## Finding a crystal with a given density of states near the Fermi level among crystals that contain platinum

For 16 crystals that contain platinum, the aim was to find one with a density of states near the Fermi level of 1.01 states/eV per atom, within 0.03 states/eV per atom. The density of states near the Fermi level was obtained one candidate at a time, with optB88-vdW in CP2K. The calculations were done on structures that had previously been relaxed with r2SCAN.

The following table lists the mean atomic mass of each candidate, as already known:

| candidate | structure | mean atomic mass (u) |
|---|---|---|
| PtMo | P-3m1 | 146 |
| Al4CuPt | R-3m | 61 |
| HgPtSi | half-Heusler | 141 |
| LiPtSi | half-Heusler | 77 |
| CoNi2PtSi4 | Pm | 60 |
| ZnCuAgPt | Pmm2 | 108 |
| HgPt3 | Cu3Au type | 196 |
| Pt3Ru2 | R-3m | 157 |
| InCuPt2 | P4/mmm | 142 |
| NiPdPt2Si4 | Pm | 83 |
| PtRu | Pmn2_1 | 148 |
| CuAgPt2 | P4/mmm | 140 |
| PtGe | Pnma | 134 |
| AgPtBi2 | P-3m1 | 180 |
| AlCuPt2 | P4/mmm | 120 |
| CdPtSi | half-Heusler | 112 |

The candidates were chosen with the help of earlier results for crystals that contain platinum, in which a higher mean atomic mass mostly goes together with a higher density of states near the Fermi level.

First, AgPtBi2 was calculated, with a result of 0.37 states/eV per atom. Too low a result was obtained, and the next candidate, HgPt3, was picked for its higher mean atomic mass of 196 u. Its result is 1.01 states/eV per atom. The target of 1.01 states/eV per atom is met within the tolerance, so this crystal is the one that was sought.